### Setting the in-plane stress of WS2 (P6_3/mmc) by adjusting the biaxial strain in the (0001) plane

Using PET-MAD-S 1.6+D3(BJ) as run in UPET, calculations are performed for WS2 (P6_3/mmc) at several values of the biaxial strain in the (0001) plane until its in-plane stress lies within 0.80 GPa of 5.65 GPa. Runs can be carried out only at -2.4, -1.2, +1.2 and +2.4 %, so the answer has to be found among these settings.

As a starting point, a run at +1.2 % yields 3.92 GPa. More stretching needs more tensile stress, as is known from physics. With the current value too low, this fixes the side on which the next setting lies, and +2.4 % was therefore run. Its result was 7.69 GPa. Since the target of 5.65 GPa falls between the results for +1.2 % and +2.4 %, and these are neighbouring settings, no setting in between is available to try. Neither result is within the tolerance, so the search stops here. The better of the two is +1.2 %, with 3.92 GPa, and interpolating linearly gives about +1.8 % as the point where the target would be met.